**Searching potassium-doped crystals that contain oxygen for a set change in volume per atom**

The task was to find, among 11 potassium-doped crystals that contain oxygen, one whose change in volume per atom was −0.543 % within 0.100 %. Candidates were calculated one at a time with MACE-MPA-0 in MACE 0.3.16.

Each candidate's distance to the site's neighbours, taken from earlier calculations, is given in the table.

| candidate | crystal structure | defect | mean distance to neighbours (Å) |
|---|---|---|---|
| SrSc2O4 | Cmcm | K-doped, cell of 42 atoms | 2.65 |
| CsOs2O6 | Fd-3m | K-doped, cell of 36 atoms | 3.15 |
| Rb3CuO2 | P2_1/c | K-doped, cell of 24 atoms | 2.83 |
| SrRuO3 | Imma | K-doped, cell of 30 atoms | 2.70 |
| Ba3ZrSn2O9 | P4/mmm | K-doped, cell of 30 atoms | 3.02 |
| SrTiO3 | I4/mcm | K-doped, cell of 40 atoms | 2.34 |
| CsO2 | I4/mmm | K-doped, cell of 24 atoms | 3.00 |
| SrSiO3 | cubic perovskite | K-doped, cell of 40 atoms | 2.64 |
| Sr2ZrSnO6 | I4/m | K-doped, cell of 30 atoms | 2.86 |
| NaLiTa2O6 | R3 | K-doped, cell of 40 atoms | 2.63 |
| Ba2HfTiO6 | Fm-3m | K-doped, cell of 40 atoms | 2.93 |

In earlier results for potassium-doped crystals that contain oxygen, the change in volume per atom was mostly smaller when the distance to the site's neighbours was larger. The candidates were chosen with this in mind.

We started with K-doped SrRuO3, which gave −0.361 %. Too high: the next choice was K-doped Sr2ZrSnO6, whose distance to the site's neighbours was larger at 2.86 Å. The result was 0.815 %. The step to K-doped Sr2ZrSnO6 led away from the target, against expectation, so the distance to the site's neighbours did not tell the whole story. The search continued. To bring the value down, we picked K-doped Ba3ZrSn2O9, with a larger distance to the site's neighbours of 3.02 Å, and obtained −0.379 %. Since the result was too high, we chose K-doped CsOs2O6, with a larger distance to the site's neighbours of 3.15 Å. It gave −0.586 %. That matched the target of −0.543 %, so the search stopped after four runs.